To find the biaxial strain in the (110) plane that gives InAgSe2 (P-4m2) a mean nearest-neighbour distance of 2.6191 Å within 0.0010 Å, I ran a series of PBEsol calculations with GPAW. I could run the calculations only at the following settings: -1.5, 0, +1.5 and +3 %.

The first run, at -1.5 %, gave 2.5933 Å.

The last result was too low, and because stretching a crystal usually moves its atoms apart, the following run used +1.5 %. It returned 2.6096 Å.

The last two runs, joined by a straight line, point to about +3.2 %. I therefore calculated at +3 % and obtained 2.6187 Å.

This falls within the tolerance, and the search was complete.